Which biaxial strain in the (001) plane puts the density of CdHgO2 (P4/mmm) at 10.04 g/cm³, allowing 0.01 g/cm³ either way? Runs with PBE in GPAW provide the answer. The calculations could be run only at 0, +0.8, +1.6 and +2.4 %.

A first run at +2.4 % returns 9.87 g/cm³. So far the value is too low. Physics tells us that stretching a crystal usually lowers its density. That points the search toward +1.6 %. The run there gives 9.93 g/cm³. Drawing a straight line through the last two results points to about +0.13 %. The closest setting we can use is 0 %. It gives 10.04 g/cm³. This result is close enough to the target of 10.04 g/cm³. The search is over after three runs.